This search covers 11 films with (110) faces. The target electron affinity is 3.91 eV, with a tolerance of 0.20 eV. One candidate at a time is calculated with PW91, using GPAW 26.7.0. The structures used here were not relaxed with the same method. Their relaxation had been done with PBE.

For each candidate, earlier calculations provide the band gap. The table collects these values.

```
candidate      crystal structure    film  band gap (eV)
InSb(110)            zinc blende   9.4 Å            0.8
ZnO(110)             zinc blende  11.5 Å            1.1
SiO2(110)                 rutile  12.0 Å            4.0
Zn3SO2(110)               Cmc2_1   5.2 Å            2.0
SrF2(110)               fluorite  10.4 Å            5.4
Ga2AsP(110)               Pmc2_1   3.4 Å            2.0
LiBO2(110)                 I-42d   7.4 Å            5.4
Li2O(110)           antifluorite  11.5 Å            3.4
Cs2PbCl6(110)              Fm-3m  15.3 Å            1.4
AgGaS2(110)                I-42d   4.1 Å            2.4
ZnSiP2(110)                I-42d   5.7 Å            0.3
```

Among films with (110) faces, a larger band gap mostly goes with a smaller electron affinity. Earlier results show this. We use it to choose the next candidate. The first crystal tried is Cs2PbCl6(110). The result is 5.95 eV. Since the result is too high, the next candidate has a larger band gap. It is Li2O(110), whose band gap is 3.4 eV. The calculation gives 1.47 eV. Drawing a straight line through the two latest results gives a band gap of about 2.3 eV. The nearest candidate left is AgGaS2(110), with a band gap of 2.4 eV. Its result is 3.93 eV. The value meets the target of 3.91 eV. The search ends with this crystal.